This section looks for the strain along [100] under uniaxial stress that brings the band gap of Al2SiO5 (P-1) to 5.717 eV within 0.006 eV. Each run is a WC calculation in SIESTA. Structure relaxation was done beforehand, using r2SCAN. Calculations are limited to this set: -2.4, -1.6, -0.8 and 0 %.

Our starting point is 0 %, with a result of 5.670 eV.

The first run used the setting at one end of the range, and its result was too low. That leaves only the settings on one side, so the next run uses -1.6 %, which gives 5.758 eV.

Drawing a straight line through the last two results, the target lies near -0.85 %. The nearest available setting, -0.8 %, gives 5.718 eV.

This is within the tolerance of the target, so the search stops here.